This report follows a search among 10 crystals of space group P-43m. The target is a density of 5.327 g/cm³ within 0.100 g/cm³, and we calculate each candidate with MACE-MPA-0 in MACE.

Below, we list the mean atomic mass of each candidate, available before the search.

```
candidate   mean atomic mass (u)
Si3SnC4                       31
In4As3N                       87
In4Sb3N                      105
Ca3ZnO4                       31
Mg3Pd3As4                     69
Cu3SbS4                       55
Mg3Cu3P4                      39
GaIn3N4                       59
GdY3Ni4Sb4                    95
In4P3N                        71
```

The choice follows a trend from earlier results for crystals of space group P-43m: where the mean atomic mass is higher, the density is mostly higher.

The first candidate is Cu3SbS4, and its density comes out at 4.586 g/cm³.

Too low. We therefore turn to Mg3Pd3As4, whose mean atomic mass is higher at 69 u, and obtain 5.332 g/cm³.

The result identifies this crystal as the one sought, which completes the search.